### Tuning the lattice parameter c of AlIn6Sb4P3 (R3m) by pressure

This study addressed the pressure required for a lattice parameter c of 76.242 Å in AlIn6Sb4P3 (R3m), within 0.040 Å. The lattice parameter c was calculated with PET-OMat-S using UPET. Only the settings 0, 0.5, 1 and 1.5 GPa were available for the calculations.

We started at 0 GPa and obtained 76.504 Å. It is known that pressure usually shortens the lattice parameters. As the current value was too high, 1 GPa was tried next and yielded 75.999 Å.

A linear estimate from the last two runs placed the target near 0.52 GPa. The run at 0.5 GPa, the closest available setting, yielded 76.244 Å. The result was accordingly accepted as matching the target of 76.242 Å, and the search was stopped.